CaTiO3 (I4/mcm): the biaxial strain in the (001) plane that gives a wanted in-plane stress

Using LAMMPS and rigid-ion Morse, we sought the biaxial strain in the (001) plane at which the in-plane stress of CaTiO3 (I4/mcm) comes to -7.3 GPa, with a tolerance of 0.7 GPa. We can run at -2.4, -1.2, +1.2 and +2.4 % and at no other setting.

The first run, at +2.4 %, gives 6.0 GPa. -1.2 % is run next, because the value is too high and more stretching needs more tensile stress. It gives -3.5 GPa. A linear estimate from the last two runs puts the target at about -2.6 %, so we run the closest setting, -2.4 %, and get -7.5 GPa. The target, -7.3 GPa, is met within tolerance, and the search ends.